Find the biaxial strain in the (0001) plane that brings the mean nearest-neighbour distance of Si (P6_3/mmc) to 2.383 Å within 0.001 Å. Calculations use SCC-DFTB in DFTB+ 25.1. Calculations can only be run at the following settings: 0, +1.5, +3 and +4.5 %.

A first calculation at 0 % yields 2.364 Å.

The current result is too low. Given that stretching a crystal usually moves its atoms apart, +1.5 % is the sensible next choice, and it yields 2.374 Å.

Linearly, the target would lie at about +2.8 %. The closest setting available is +3 %. It gives 2.379 Å.

A linear estimate from the last two runs puts the target near +4.2 %. We take the closest setting, +4.5 %, and obtain 2.383 Å.

That is close enough to the target, so we stop here.